### The minimum direct gap of crystals of space group R3m: a search for a target value

We seek, among 9 crystals of space group R3m, a crystal with a minimum direct gap of 0.49 eV. A deviation of 0.09 eV is accepted. Each candidate is calculated separately with PBEsol+D3, using SIESTA. Each candidate is listed with its mean atomic mass, which is known beforehand.

| candidate | mean atomic mass (u) |
|---|---|
| Mg5Se2S3 | 37.56 |
| Si4GeC5 | 24.50 |
| Mg2Zn3O5 | 32.47 |
| MgGaInO4 | 38.98 |
| ZnSiN2 | 30.37 |
| GaBAs2 | 57.59 |
| GaAlAs2 | 61.64 |
| Ga4Se3S | 68.48 |
| Ga2TeSe | 86.50 |

Among crystals of space group R3m, a higher mean atomic mass mostly goes with a smaller minimum direct gap. We use this to guide the search. First, Mg2Zn3O5 is calculated. Its minimum direct gap is 1.47 eV. The value is too high. A higher mean atomic mass is called for, so GaBAs2 comes next (57.59 u). The result is 0.47 eV. This crystal meets the requirement, and the search ends.